Locating the share of C replaced by Ge that yields a desired lattice parameter a for SiC (zinc blende)

This section locates the share of C replaced by Ge at which the calculated lattice parameter a of SiC (zinc blende) equals 5.602 Å, within 0.060 Å. All runs use PBE in CP2K. No setting other than 0, 25, 75 and 100 % can be sampled.

We start at 0 % and obtain 4.375 Å.

The opening run at the edge of the range produced a value that is too low. With one side excluded, the search continues at 25 %, which yields 4.687 Å.

The last two results, joined by a straight line, meet the target at roughly 98 %. At 100 %, the nearest setting, the calculation yields 5.609 Å.

The search is complete after three runs, since this value matches the target within the tolerance.

All runs described above are listed below in the order performed.

```
share replaced (%)  a (Å)
0                   4.375
25                  4.687
100                 5.609
```